### Searching among crystals of space group P3m1 for a prescribed electronic permittivity

Among 12 crystals of space group P3m1, we look for one whose electronic permittivity comes to 2.75 within 0.30, calculating the electronic permittivity with PBEsol in VASP 6.6.1 for one candidate after another. The band gap of each candidate is already known from earlier calculations and is listed in the following table.

```
candidate    band gap (eV)
MgCd2S3              1.498
MgZn3Se4             1.393
B3SbAs2              0.605
YAgSe2               1.516
Zn2BeS3              2.746
BeCd2S3              1.502
YAlAs2               0.865
Mg3ZnSiGeO8          3.308
Ca2PCl               1.860
MgBeSe2              2.554
YAgS2                1.946
Ti3SnO8              3.540
```

Earlier results for crystals of space group P3m1 show that those with a larger band gap mostly have a lower electronic permittivity. This guides the choice among the candidates. For the first candidate, Zn2BeS3, the electronic permittivity is found to be 5.81. Since the result exceeds the target, we turn to a larger band gap and take Ti3SnO8, with 3.540 eV, which gives 2.87. That agrees with 2.75 within the tolerance, so this crystal is the one we were looking for.